**Finding the pressure that gives LuHfAlO5 (Amm2) a chosen lattice parameter b**

Using VASP with r2SCAN, we search for the pressure at which LuHfAlO5 (Amm2) reaches a lattice parameter b of 3.821 Å, within 0.002 Å. Calculations are available only at the following settings: 0, 2, 4 and 6 GPa.

The search begins at 0 GPa, where the result is 3.850 Å.

The value so far is too high. Since pressure usually shortens the lattice parameters, the next setting should lie on the side this indicates, so we try 4 GPa. It gives 3.821 Å.

The search therefore ends after two runs, since the result is within the tolerance.